This section records a search for the biaxial strain in the (0001) plane that brings the density of SnSiO4 (P312) to 2.814 g/cm³, with a tolerance of 0.010 g/cm³. All runs use CHGNet 0.3.0 in the chgnet package. Calculations are available only at the following settings: -3, -1.5, 0, +1.5 and +3 %.

At -1.5 %, the first run yields 2.988 g/cm³. As the result to date is too high, and because stretching a crystal usually lowers its density, the search moves to +1.5 %. This gives 2.876 g/cm³.

Drawing a straight line through the last two results gives about +3.2 % for the target. The run is made at +3 %, the nearest available setting, and yields 2.820 g/cm³. As this falls within the tolerance, the search is complete.

The complete record of these runs follows, arranged in the order in which they were performed.

```
strain (%),density (g/cm³)
-1.5,2.988
1.5,2.876
3,2.820
```